Identifying a crystal with a target band gap among crystals that contain magnesium

We sought, among 12 crystals that contain magnesium, a crystal with a band gap of 5.751 eV to within 0.300 eV. Candidates were calculated one after another with GLLB-SC using GPAW 26.7.0. Prior to these calculations, the geometries were relaxed with PBEsol.

The candidates and their previously known mean atomic mass are as follows.

```
candidate           structure  mean atomic mass (u)
MgSnO3       cubic perovskite                 38.20
MgHfN2                  I-42d                 57.70
Li6MgF8                 Fm-3m                 14.53
MgO                  P4_2/mnm                 20.15
Mg2SiO4                spinel                 20.10
MgZnTeSe                 P3m1                 74.06
Mg2SiGeN4                P2_1                 25.67
Mg3Pb3Se2S4                Cm                 81.72
Mg2GeSnN4                  Pc                 37.00
MgZn3O4                  P3m1                 35.56
Mg5Cd3S8                 P222                 44.70
MgSnO2                   R-3m                 43.75
```

Earlier results establish a tendency within crystals that contain magnesium: those with a higher mean atomic mass mostly have a smaller band gap. The candidates were chosen with this in mind. We began with MgSnO3, for which the band gap is 3.813 eV. As the result falls short of the target, we turned to a crystal with a lower mean atomic mass, namely Mg2SiGeN4 (25.67 u), which yields 5.748 eV. This crystal thus satisfies the target of 5.751 eV within the tolerance and is the one sought.